Calculations with r2SCAN+D3(BJ)-ATM+SOC in the unnamed code are used to find the shear strain between [100] and [001] that gives NbAs (I4_1md) a mean nearest-neighbour distance of 2.6161 Å, with a tolerance of 0.0005 Å. Runs are available at 0, +0.75, +1.5 and +2.25 % and at no intermediate or further settings.

At +1.5 %, the first calculation gives 2.6105 Å. Too low a value was obtained. With only one run the direction is unknown, so a second one is done at +2.25 %. It gives 2.6073 Å. The straight line through the two most recent results crosses the target at about +0.19 %. At 0 %, the nearest setting available, the result is 2.6164 Å. This is within the tolerance, so the search ends after three runs.